To establish the biaxial strain in its plane at which the minimum direct gap of W2SeS3 (single layer) equaled 2.912 eV to within 0.030 eV, a series of PBE0@PBE calculations was run in GPAW. The calculations were carried out on structures relaxed with PBE. Only the settings 0, +1, +2 and +4 % were available for the calculations.

A first calculation was performed at +4 % and yielded 2.409 eV.

Since the opening run at an outermost setting fell short of the target, the search continued on the one remaining side, with +1 %, which yielded 2.787 eV.

A linear estimate based on the last two runs gave about 0.0 %, and the next calculation was made at the nearest setting, 0 %. It gave 2.930 eV.

This met the target of 2.912 eV within the tolerance, completing the search after three runs.